**On the biaxial strain in the (001) plane required for a given density of Sn3Se2S4 (Cm)**

The question is at which biaxial strain in the (001) plane the density of Sn3Se2S4 (Cm) reaches 5.16 g/cm³, within 0.01 g/cm³. I approached it with PBE+D3(BJ) calculations in VASP. The available settings are limited to -2.25, -1.5, -0.75 and 0 %, so the answer has to be taken from among these.

At 0 %, the calculation gives 5.03 g/cm³. Because stretching a crystal usually lowers its density, and the current value is too low, the appropriate next step is -1.5 %. The run there gives 5.12 g/cm³. Drawing a straight line through the two most recent points puts the target near -2.17 %, so the next run is at -2.25 %, the closest setting available, and it yields 5.16 g/cm³. This lies within the tolerance, so the search ends here.